# Adjusting share of In replaced by Al to reach a set lattice parameter b for GaIn4As5 (Cm)

For GaIn4As5 (Cm), the share of In replaced by Al giving a lattice parameter b of 4.232 Å within 0.020 Å is sought by calculation (PBEsol, VASP). Available settings for the runs: 0, 37.5, 50, 75 and 100 %. No other values can be run.

First run at 50 %: 4.138 Å. The value is below the target, and the direction is not yet known. Second run at 75 % gives 4.081 Å. A straight line through the last two runs reaches the target at about 9 %. Nearest available setting 0 %: 4.272 Å. Bracket 0 % to 50 %. Intermediate run at 37.5 %: 4.168 Å. 0 % and 37.5 % are adjacent settings. The target 4.232 Å lies between their results, but neither is within tolerance. Closest: 0 %, with 4.272 Å. Linear interpolation between the two reaches the target at about 14 %.